**Picking, from crystals of space group Imm2 that contain phosphorus, a crystal with a chosen shear modulus**

We are given 12 crystals of space group Imm2 that contain phosphorus and need one with a shear modulus of 37.25 GPa, to within 1.00 GPa. Candidates are calculated one by one using PET-MAD-S 1.6 in UPET 0.3.1. The formation energy of each candidate is known from earlier calculations and is listed in the table below.

| candidate | formation energy (eV/atom) |
|---|---|
| Ga5P4N | -0.44 |
| AlB2PN2 | -0.81 |
| AlIn2As2P | -0.45 |
| In3AsP2 | -0.38 |
| In5SbAs2P2 | -0.33 |
| Al2In6Sb2As5P | -0.36 |
| NbVP2 | -0.99 |
| Ga5SbAs2P2 | -0.40 |
| Ga2In3P5 | -0.41 |
| Ga2In3As2P3 | -0.40 |
| Al5SbAs2P2 | -0.56 |
| Ga4InSb3P2 | -0.28 |

To guide the choice, we use a trend from earlier results for crystals of space group Imm2 that contain phosphorus: those with a higher formation energy mostly have a lower shear modulus.

For NbVP2, the first candidate, the result is 112.82 GPa. To bring the result down, the search picks a crystal with a higher formation energy: In5SbAs2P2 (-0.33 eV/atom). It gives 25.55 GPa. A straight line through the last two results puts the target at a formation energy of about -0.42 eV/atom. Of the remaining candidates, Ga2In3P5 (-0.41 eV/atom) comes nearest and gives 37.63 GPa. This is the crystal we were looking for, so the search ends.